# Adjusting biaxial strain in the (0001) plane to reach a chosen volume per atom in FeSn (P6/mmm)

Aim of this series: the biaxial strain in the (0001) plane giving FeSn (P6/mmm) a volume per atom of 18.486 Å³ within 0.050 Å³, found from runs with PET-OMat-S in UPET. Runs were possible only at -1.2, 0, +1.2 and +2.4 %.

The first run, at +2.4 %, gave 18.829 Å³.

Result too high. Because stretching a crystal usually gives it more volume, the search moved to +1.2 %, which returned 18.477 Å³.

This result was close enough to the target of 18.486 Å³, within the tolerance, and the search was finished.